This report tracks a search among 13 crystals that contain barium for a formation energy of -3.184 eV/atom within 0.060 eV/atom, using LAK in VASP, one candidate per run.

The table lists the volume per atom of each candidate as obtained in earlier calculations.

| candidate | structure | volume per atom (Å³) |
|---|---|---|
| Ba2TiSnO6 | Pmm2 | 13.915 |
| BaPbO3 | I4/mcm | 16.334 |
| BaTiTe3 | P3m1 | 35.495 |
| Ba3Sc2O5F2 | I4/mmm | 16.326 |
| Ba2TiPbO6 | Fm-3m | 14.689 |
| BaSn2PbO6 | Pmm2 | 14.216 |
| BaHF | half-Heusler | 20.862 |
| BaHf2SnO6 | P4/mmm | 14.490 |
| BaZrAl2O6 | R32 | 11.083 |
| BaSrHfPbO6 | F-43m | 15.123 |
| Ba2ScTaO6 | Fm-3m | 14.357 |
| BaSrZrPbO6 | F-43m | 15.380 |
| BaPbO3 | Imma | 16.367 |

In earlier results for crystals that contain barium, the formation energy is mostly higher where the volume per atom is larger. This is used to pick candidates.

The first candidate is Ba2ScTaO6, with a formation energy of -3.567 eV/atom. This is too low, so next is a crystal with a larger volume per atom: BaPbO3 (Imma), with 16.367 Å³. It gives -1.996 eV/atom. A straight line through the last two results puts the target at a volume per atom of about 14.847 Å³. Of the remaining candidates, Ba2TiPbO6 comes nearest (14.689 Å³) and gives -2.694 eV/atom. This is too high, so next is a crystal with a smaller volume per atom: BaHf2SnO6, with 14.490 Å³. It gives -3.226 eV/atom. This is the crystal that was looked for, and the search ends.